The volume per atom of Ni5Pt2IrSi8 (Pm) is to be brought to 12.511 Å³, within 0.040 Å³, by choosing the biaxial strain in the (001) plane. The calculations use the unnamed code with r2SCAN+rVV10. Calculations can be done at -2.4, -1.2, 0, +1.2 and +2.4 % and at no other setting.

The first run, at 0 %, gives 12.926 Å³. It is known that stretching a crystal usually gives it more volume. With the current value too high, the search continues at −1.2 %, which yields 12.721 Å³. A linear estimate from the last two runs puts the target at about −2.4 %. The nearest available setting, −2.4 %, gives 12.525 Å³. This agrees with 12.511 Å³ to within the tolerance, and the search is complete.